We set out to find which of 9 crystals that contain phosphorus has a density of 2.153 g/cm³, within 0.300 g/cm³, calculating the density with optB88-vdW in SIESTA 5.4.2 for one candidate at a time. The table below gives the mean atomic mass of each candidate, which was known before the search began.

| candidate | mean atomic mass (u) |
|---|---|
| GaP (Fmm2) | 50.3 |
| TaReMoP3 (Amm2) | 92.7 |
| Zn2GaPN4 (I-4) | 35.9 |
| GaAlP2 (P-4m2) | 39.7 |
| GaPt5P (P4/mmm) | 153.7 |
| InPO3 (R3m) | 38.8 |
| Al4As3P (Amm2) | 45.5 |
| Si3P4 (P6_3/m) | 29.7 |
| GaBPN (P3m1) | 31.4 |

Since earlier work on crystals that contain phosphorus found that a higher mean atomic mass usually accompanies a higher density, the candidates were chosen with this in mind.

For GaAlP2, the first candidate, the density turned out to be 3.104 g/cm³. With the value above the target, we moved to GaBPN, whose mean atomic mass of 31.4 u is lower, and found 4.259 g/cm³. With GaBPN, the result moved away from the target instead of toward it, a reminder that the mean atomic mass does not decide everything. The search continued. With the value above the target, we moved to Si3P4, whose mean atomic mass of 29.7 u is lower, and found 2.200 g/cm³. With this result the sought crystal had been found, and no further candidates were examined.